In this exercise, we search 16 crystals that contain cadmium for one with a minimum direct gap of 1.87 eV, to within 0.10 eV. Each candidate is calculated separately with PBE in CP2K. The structures used here come from an earlier relaxation with r2SCAN.

Each candidate comes with a known mean atomic mass, shown in this table.

| candidate | structure | mean atomic mass (u) |
|---|---|---|
| MgHfCdGeO6 | R3 | 48 |
| CdPbSeS | P3m1 | 108 |
| MgCdSiGeO6 | R3 | 33 |
| Ca2CdGeO5 | Pmm2 | 38 |
| ZnCdSe2 | P3m1 | 84 |
| MgCdGePbO6 | R3 | 51 |
| MgCd2S3 | Imm2 | 58 |
| CdSnO3 | C2/m | 56 |
| ZnCdTe2 | P3m1 | 108 |
| Cd4Pb2Se3S3 | P3m1 | 100 |
| Cd4CF4 | I4/mmm | 60 |
| MgCdHg3S5 | Imm2 | 90 |
| Ca3Zn2CdSe3S3 | P31m | 58 |
| CdZnS2 | P3m1 | 60 |
| Zn2CdHg3Se3S3 | P31m | 98 |
| MgCd4Te4S | Cm | 102 |

To choose the next candidate, we use a trend seen in earlier results for crystals that contain cadmium: those with a higher mean atomic mass mostly have a smaller minimum direct gap.

1. Our first run is for CdZnS2, which gives 1.23 eV.
2. Since we are below the target, we move to a lower mean atomic mass and try Ca2CdGeO5, with a mean atomic mass of 38 u. This gives 1.90 eV.

This is within the tolerance, so this crystal is the one we were looking for.